The aim is to find, among 10 crystals of space group I-4, a crystal whose minimum direct gap is 2.03 eV to within 0.20 eV. Each candidate is calculated in turn with LDA using VASP 6.6.1. The crystal structures were relaxed beforehand with PBE.

For all candidates the mean atomic mass is known in advance, as shown in the following table.

| candidate | mean atomic mass (u) |
|---|---|
| Mg2SiSnN4 | 31 |
| KIn2AgSe4 | 87 |
| KIn2AgS4 | 63 |
| ZrHfGe2O8 | 45 |
| SiGeO4 | 27 |
| HfTiGe2O8 | 42 |
| KIn2AgTe4 | 111 |
| LiGeBO4 | 22 |
| HfGe2SnO8 | 48 |
| In2CdSe4 | 94 |

For crystals of space group I-4, earlier results show that the minimum direct gap is mostly smaller where the mean atomic mass is higher, so the search follows that trend. For the first candidate, HfTiGe2O8, the calculated minimum direct gap is 2.53 eV. The result is too high, so a crystal whose mean atomic mass is higher comes next. That is HfGe2SnO8 (48 u), which gives 2.02 eV. This crystal fits the requirement, so no further candidates need to be checked.